### Finding the biaxial strain in the (0001) plane that gives GaAlN2 (P3m1) a target in-plane stress

At which biaxial strain in the (0001) plane does the in-plane stress of GaAlN2 (P3m1) come to 11.55 GPa, within 1.00 GPa? To answer this, PBEsol calculations are run in the unnamed code at several settings. Runs are available only at the following settings: -3, -1.5, +1.5 and +3 %.

Starting at +1.5 %, the calculation returns 6.26 GPa. Because more stretching needs more tensile stress, and the value so far is too low, the workflow moves to +3 %. This run gives 11.77 GPa. With 11.77 GPa at +3 %, the target is met, and the search ends after two runs. Interpolating the results gives about +2.94 % as the setting where exactly 11.55 GPa would be reached.